### Searching among crystals of three elements for a target mean nearest-neighbour distance

The aim is to find which of 13 crystals of three elements has a mean nearest-neighbour distance of 2.1461 Å within 0.0300 Å. Calculations with HISS in the unnamed plane-wave code treat the candidates one after the other.

All candidates come with a known mean atomic mass, given in the following table.

| candidate | structure | mean atomic mass (u) |
|---|---|---|
| InAuSe2 | R-3m | 117.4 |
| TaW2Mo | Heusler | 161.1 |
| LaAgO2 | P6_3/mmc | 69.7 |
| LiNi2Ge | Heusler | 49.2 |
| Ti5C2N3 | P-6m2 | 30.5 |
| TiAlPt2 | P4/mmm | 116.3 |
| Al2NiS4 | C2/m | 34.4 |
| PdPt3Si8 | C2/m | 76.4 |
| Cd2SiO4 | I4/mmm | 45.3 |
| MgHg4Se5 | I-4m2 | 122.2 |
| Hf2NbN | Cmmm | 116.0 |
| CaCu2O3 | Pmmn | 35.9 |
| ZrTaSi | Fmmm | 100.1 |

In earlier results for crystals of three elements, crystals with a higher mean atomic mass mostly show a larger mean nearest-neighbour distance. The search relies on this trend.

The first candidate is TiAlPt2, whose mean nearest-neighbour distance comes out at 2.6537 Å. The result lies above the target, which points to Cd2SiO4 with its lower mean atomic mass of 45.3 u. It yields 1.9113 Å. From a straight line through the two most recent results, the target corresponds to a mean atomic mass of about 67.8 u. The closest remaining crystal is LaAgO2 (69.7 u), with a result of 2.1368 Å. This makes it the crystal sought, and the search stops here.